**Crystals that contain sulfur: picking one by its effective hole mass**

We search 10 crystals that contain sulfur for an effective hole mass of 0.700 mₑ, within 0.100 mₑ, calculating one candidate at a time with PBEsol in GPAW. From earlier calculations we already have the band gap of each candidate, and we put them in a table.

```
candidate     structure  band gap (eV)
YAgSO              Pmm2           0.60
Mg3Cd5SeS7         P3m1           1.11
LiNbS2         P6_3/mmc           0.65
RbSO2F           P2_1/m           4.11
Na2SO4             Cmcm           5.07
MgCd5SeS5          P3m1           0.93
Ge2Pb4TeSe4S       Amm2           0.47
TaVS5            P2_1/m           0.51
Ag2HgGeS4           I-4           0.33
GeSeS                Pc           1.72
```

Among crystals that contain sulfur, a larger band gap mostly goes with a larger effective hole mass, judging by earlier results. That guides our choice here.

First up is Mg3Cd5SeS7. It comes out at 0.436 mₑ. That lands too low. We choose GeSeS, which has a larger band gap of 1.72 eV, and get 0.500 mₑ. A straight line through the last two results aims at a band gap near 3.63 eV. So we run RbSO2F, whose band gap of 4.11 eV is the closest left, and get 3.779 mₑ. Look at what the three runs give us. Together with the search rule, they say the crystal we want has a band gap between 1.72 eV and 4.11 eV, with 0.700 mₑ as the aim. No candidate we have not tried yet lands in that range, so the search stops here. The nearest value belongs to GeSeS, at 0.500 mₑ.